Finding the share of Cs replaced by Rb at which Cs2BrCl (P4/mmm) reaches a target lattice parameter a

For Cs2BrCl (P4/mmm), the share of Cs replaced by Rb giving a lattice parameter a of 5.0478 Å within 0.0100 Å is located with PBE calculations in Quantum ESPRESSO 7.5. Calculations are available only at 0, 25, 50, 75 and 100 %.

The first run, at 50 %, gives 4.9691 Å.

Too low, but with one run the direction is unknown. A second run at 100 % gives 4.8562 Å.

From a straight line through the last two results, the target lies at about 15 %. We run at 25 %, the nearest setting available, and obtain 5.0471 Å.

This lies within tolerance, so the search stops after three runs.